The task is to find, among 9 films that contain aluminium, a crystal whose band gap is 1.247 eV within 0.050 eV. I run PBEsol in the unnamed code for one candidate after another. Before starting, I list the mean nearest-neighbour distance of the candidates, which earlier calculations have already provided.

```
candidate       crystal structure    film  mean nearest-neighbour distance (Å)
AlAgO2(10-10)            P6_3/mmc   5.0 Å                                1.898
GaAlN2(100)                 P-4m2   4.7 Å                                1.848
NbAlO4(010)                  Pnc2   9.2 Å                                1.840
Al3Fe2(001)                I4/mmm   7.1 Å                                2.408
Al3SbAsP(010)                  Cm   6.1 Å                                2.420
ThAlRh(10-10)               P-62m  18.4 Å                                2.735
AlGaAsP(010)                   Cm  11.8 Å                                2.368
Al2GaP3(11-20)               P3m1   7.7 Å                                2.333
Al3Cu4(11-20)                R-3m   4.0 Å                                2.486
```

To pick candidates, I rely on what earlier results show for films that contain aluminium: those with a larger mean nearest-neighbour distance mostly have a smaller band gap.

I begin the search with AlGaAsP(010) and obtain 0.958 eV. This is too low, so I take a crystal with a smaller mean nearest-neighbour distance next: Al2GaP3(11-20), whose mean nearest-neighbour distance is 2.333 Å. It gives 1.242 eV. With this result I have found the crystal I was looking for.